**Tuning the volume per atom of Fe2Ni5Pt (Pmm2) by strain along [001] under uniaxial stress**

We search for the strain along [001] under uniaxial stress at which the volume per atom of Fe2Ni5Pt (Pmm2) reaches 11.76 Å³ within 0.01 Å³, computing each run with PET-OMat-S in UPET. We restrict the calculations to the settings 0, +1, +2 and +3 %, since the setup admits no others.

At 0 %, the first calculation yields 11.72 Å³. The current value is too low. Since stretching a crystal usually gives it more volume, the search moves to +2 %, which gives 11.80 Å³. A straight line through the last two runs reaches the target at about +1.0 %. The nearest available setting is +1 %, and it gives 11.76 Å³. With this result inside the tolerance around the target of 11.76 Å³, the search concludes after three runs.

Below we list the runs described so far, one row per run, in order of execution.

| strain (%) | volume per atom (Å³) |
|---|---|
| 0 | 11.72 |
| 2 | 11.80 |
| 1 | 11.76 |